The aim is to find the strain along [1-100] under uniaxial stress that brings the band gap of Zn2CdS3 (P3m1) to 2.36 eV, with a tolerance of 0.01 eV. Runs were done with HSE06@PBE in GPAW. Geometries were taken from a previous relaxation with r2SCAN. Only a fixed set of settings can be used for the runs, namely -3.6, -2.4, -1.2 and 0 %.

A first calculation was made at 0 %, giving 2.45 eV. A result that is too high at the edge of the range leaves only one direction open. Accordingly, -1.2 % was chosen next, giving 2.41 eV. A linear estimate from the last two runs puts the target at about -2.7 %. The closest setting available, -2.4 %, was used and gives 2.36 eV. The target of 2.36 eV is thus met within tolerance, and the search stops here.